This section seeks, among 11 tellurium-doped crystals, a crystal whose change in volume per atom equals 2.8 % to within 0.1 %, with each candidate calculated in turn using Stillinger-Weber as implemented in LAMMPS.

Previous calculations supply the distance to the site's neighbours of all candidates considered here, which are listed in the following table.

```
candidate   crystal structure                      defect  mean distance to neighbours (Å)
Cd3Hg3Se5S               P3m1  Te-doped, cell of 36 atoms                           2.7465
Cd4Hg2Se5S               P3m1  Te-doped, cell of 36 atoms                           2.7478
ZnS                    P6_3mc  Te-doped, cell of 32 atoms                           2.5549
CdHgSeS                  P3m1  Te-doped, cell of 36 atoms                           2.7303
CdS                  wurtzite  Te-doped, cell of 48 atoms                           2.7060
Cd4Se3S                  P3m1  Te-doped, cell of 32 atoms                           2.7257
Zn2Cd2HgS5                R3m  Te-doped, cell of 30 atoms                           2.6569
Cd4Hg2SeS5                 Cm  Te-doped, cell of 36 atoms                           2.7238
HgS               zinc blende  Te-doped, cell of 32 atoms                           2.7377
Zn5HgSeS5                P3m1  Te-doped, cell of 48 atoms                           2.5736
Cd2SeS                   P3m1  Te-doped, cell of 36 atoms                           2.7252
```

Previous results for tellurium-doped crystals suggest an opposing trend: where the distance to the site's neighbours is larger, the change in volume per atom is mostly smaller, and the search draws on this.

The search begins with Te-doped HgS, whose change in volume per atom comes out as 1.8 %. The result is too low, so a candidate with a smaller distance to the site's neighbours is needed, and Te-doped Zn2Cd2HgS5, at 2.6569 Å, gives 2.8 %. This crystal thus meets the target of 2.8 %, which concludes the search.